# Which of the crystals of three elements has the wanted band gap

Calculations with PBEsol0 in the unnamed code, one candidate at a time, should find which of 13 crystals of three elements has a band gap of 1.810 eV within 0.100 eV. We use crystal structures that PBEsol relaxed beforehand.

The following table shows the mean atomic mass, known in advance for every candidate.

```
candidate,mean atomic mass (u)
Pb3Te2S (Cmcm),151.5
TiPbN2 (Ima2),70.8
MgZn4O5 (R3m),36.6
GaCuS2 (I-42d),49.3
Cs4PdPt (R-3m),138.9
Ga2AsP (P3m1),61.3
Ta2NiO6 (P-1),57.4
InFeO3 (R32),43.7
Li5BrCl4 (I4/mmm),25.6
NaNbO3 (R3c),32.8
Na6SO5 (P3),20.8
K4PdPt (R-3m),76.3
Rb4PdPt (R-3m),107.2
```

Among crystals of three elements, a higher mean atomic mass mostly goes with a smaller band gap, as earlier results show. The search uses this to choose its candidates.

The search starts with InFeO3, whose band gap comes out as 4.402 eV. A higher mean atomic mass should bring the value down, so we try Rb4PdPt (107.2 u) and find 1.771 eV. This crystal is therefore the one the search looks for.